Finding the biaxial strain in the (010) plane that gives LaYRu6Si4 (Pmmm) a chosen density

Using PET-OMat-S in UPET 0.3.1, we look for the biaxial strain in the (010) plane that brings the density of LaYRu6Si4 (Pmmm) to 8.156 g/cm³, within 0.010 g/cm³. We treat the settings as a discrete list: -3, -2, -1 and 0 %. A run at any value outside this list is not possible.

A first calculation at -2 % gives 8.082 g/cm³. The last value is too low, and stretching a crystal usually lowers its density. So we step to -3 %, where the calculation returns 8.162 g/cm³. This is within the tolerance, so the search stops here.